## Selecting films with (10-10) faces by their electron affinity

Among 12 films with (10-10) faces, we searched for one with an electron affinity of 3.77 eV to within 0.09 eV. Each candidate was calculated in turn with r2SCAN as implemented in VASP. For each candidate, the band gap has been calculated previously. The values are collected below.

| candidate | crystal structure | film | band gap (eV) |
|---|---|---|---|
| Cd2SeS(10-10) | P6_3mc | 7.3 Å | 1.5 |
| MgZn3Cd2O6(10-10) | P31m | 5.1 Å | 1.8 |
| Li2SnF6(10-10) | P-31m | 8.7 Å | 6.5 |
| Mg3Se2S(10-10) | P-3m1 | 13.1 Å | 1.2 |
| HfGeO4(10-10) | P6_3mc | 5.2 Å | 1.6 |
| SiC(10-10) | P6_3mc | 8.0 Å, H-capped | 3.2 |
| ZnSe(10-10) | wurtzite | 7.0 Å | 2.4 |
| BP(10-10) | wurtzite | 11.0 Å | 0.7 |
| ScAl2GaO6(10-10) | P-3m1 | 5.4 Å | 2.8 |
| Zr2HfS6(10-10) | P-3m1 | 8.1 Å | 1.6 |
| HgS(10-10) | wurtzite | 10.8 Å | 0.7 |
| AlAs(10-10) | wurtzite | 14.0 Å | 1.8 |

For films with (10-10) faces, earlier results indicate that the electron affinity is mostly smaller where the band gap is larger. The choice of candidates follows this trend. Cd2SeS(10-10) was calculated first and gave an electron affinity of 4.45 eV. The value was too high. The next candidate, ScAl2GaO6(10-10), has a larger band gap of 2.8 eV, and it gave 3.84 eV. It is therefore the crystal that was looked for. The search required two runs.